Here the task is to find, among 8 crystals that contain phosphorus, a crystal whose effective hole mass is 0.134 mₑ, with a tolerance of 0.007 mₑ. Each candidate is calculated separately with mBJ, running VASP. The crystal structures had been relaxed beforehand with a different method, HSE06. Here is the band gap of each candidate, as found in earlier calculations.

```json
[
  {"candidate": "InB4Sb4P", "structure": "I-4", "band gap (eV)": 1.11},
  {"candidate": "Cd2Si2AsP3", "structure": "C2", "band gap (eV)": 1.99},
  {"candidate": "BP", "structure": "zinc blende", "band gap (eV)": 2.06},
  {"candidate": "Cd2Sn2AsP3", "structure": "C2", "band gap (eV)": 0.99},
  {"candidate": "B4AsP3", "structure": "Cm", "band gap (eV)": 1.82},
  {"candidate": "Mg3BeGe4P8", "structure": "C2", "band gap (eV)": 1.83},
  {"candidate": "MgBe3Ge4P8", "structure": "C2", "band gap (eV)": 1.73},
  {"candidate": "Ga4InSb4P", "structure": "I-4", "band gap (eV)": 0.91}
]
```

For crystals that contain phosphorus, I know from earlier results that the effective hole mass mostly rises with the band gap. Where I need a larger effective hole mass, I pick a candidate whose band gap is larger.

I start with Cd2Si2AsP3, whose effective hole mass comes out at 0.351 mₑ. That is too high, so I turn to a crystal with a smaller band gap: Ga4InSb4P, at 0.91 eV. It gives 0.137 mₑ. That is within the tolerance, so this is the crystal I was looking for.